For ZrHf2C2N (P3m1), the biaxial strain in the (0001) plane yielding a mean nearest-neighbour distance of 2.287 Å to within 0.002 Å is sought. PBE calculations with SIESTA 5.4.2 are used for this purpose. Only the settings -1.2, 0, +1.2 and +2.4 % were accessible to the calculations.

The first run, at 0 %, gives 2.301 Å. Because stretching a crystal usually moves its atoms apart and the current value was too high, -1.2 % was chosen for the next run, giving 2.287 Å. This result is within the tolerance, so the search was concluded.